For MgIn4HgS8 (F-43m), which biaxial strain in the (110) plane brings the band gap to 1.4 eV, within 0.1 eV? We calculate it with GLLB-SC, using GPAW. The atoms sit where a prior r2SCAN relaxation put them. The settings we can actually compute are 0, +1.5, +3 and +4.5 %, and no others.

The first calculation is at 0 %, and it gives 2.0 eV. The first run used an end of the available range and gave a value above the target. Only settings on one side remain, so +1.5 % is run next. It gives 1.8 eV.

A linear estimate through the last two runs points to about +4.5 %. We run the nearest setting, +4.5 %, and obtain 1.2 eV. Fit a straight line to the last two results and the target lands at roughly +3.5 %. At +3 %, the nearest setting, we get 1.5 eV. That lands within the tolerance around the target 1.4 eV, and we stop.